Which of the films with (110) faces had the wanted band gap

The goal was to find, among 14 films with (110) faces, a crystal with a band gap of 1.858 eV, give or take 0.100 eV. Candidates were calculated one by one with r2SCAN in the unnamed code.

Earlier calculations had already given the mean nearest-neighbour distance of each candidate, as listed below.

<table>
<tr><th>candidate</th><th>crystal structure</th><th>film</th><th>mean nearest-neighbour distance (Å)</th></tr>
<tr><td>PaYO4(110)</td><td>I4_1/amd</td><td>7.5 Å</td><td>2.186</td></tr>
<tr><td>LiGaAu(110)</td><td>half-Heusler</td><td>19.1 Å</td><td>2.574</td></tr>
<tr><td>In2AsP(110)</td><td>I-42d</td><td>17.2 Å</td><td>2.567</td></tr>
<tr><td>Nb8Au(110)</td><td>I4/mmm</td><td>6.8 Å</td><td>2.786</td></tr>
<tr><td>ScAlN2(110)</td><td>P4/mmm</td><td>8.6 Å</td><td>2.065</td></tr>
<tr><td>YInN2(110)</td><td>P4/mmm</td><td>4.8 Å</td><td>2.281</td></tr>
<tr><td>SnSeS(110)</td><td>Imma</td><td>10.8 Å</td><td>2.571</td></tr>
<tr><td>SiO2(110)</td><td>C222_1</td><td>4.3 Å</td><td>1.622</td></tr>
<tr><td>AlN(110)</td><td>zinc blende</td><td>18.6 Å</td><td>1.866</td></tr>
<tr><td>In2SbAs(110)</td><td>I-42d</td><td>13.4 Å</td><td>2.685</td></tr>
<tr><td>HfCu2Se3(110)</td><td>C2/m</td><td>7.5 Å</td><td>2.381</td></tr>
<tr><td>Th3LaZn2(110)</td><td>Fmm2</td><td>9.7 Å</td><td>2.976</td></tr>
<tr><td>MoB4(110)</td><td>Immm</td><td>12.6 Å</td><td>1.835</td></tr>
<tr><td>CuP2(110)</td><td>P2_1/c</td><td>3.5 Å</td><td>2.226</td></tr>
</table>

This rule held for films with (110) faces in earlier results: those with a larger mean nearest-neighbour distance mostly had a smaller band gap. It shaped the order of the search. The search began with In2AsP(110), which gave 1.020 eV. Since the value was below the target, HfCu2Se3(110) was tried next, with a smaller mean nearest-neighbour distance of 2.381 Å. The result was 1.321 eV. The last two points, on a straight line, placed the target at a mean nearest-neighbour distance of about 2.049 Å. Among those left, ScAlN2(110) with 2.065 Å came closest. Its result was 1.836 eV. The match was close enough to 1.858 eV, and the search among the crystals ended with this one.